The search looks for the share of Mg replaced by Cd that brings the volume per atom of MgO (rock salt) to 11.438 Å³ within 0.200 Å³, using MACE-MPA-0 calculations in MACE. Each run must use one of the following settings: 0, 25, 50, 75 and 100 %.

Starting at 25 %, the result is 10.953 Å³.

The value is too low. With only one run the direction is unknown, so the next run probes 0 % and gives 9.639 Å³.

Wrong direction. Switching to the other side, the run at 75 % gives 12.851 Å³.

The last two runs give a linear estimate of about 42 %, so the next run is at 50 %, the nearest available setting. It gives 11.993 Å³.

Between 25 % and 50 %, two neighbouring settings, the result passes 11.438 Å³ without either run falling within the tolerance. The best available setting is 25 %, with 10.953 Å³, and a linear estimate puts the target at about 37 %.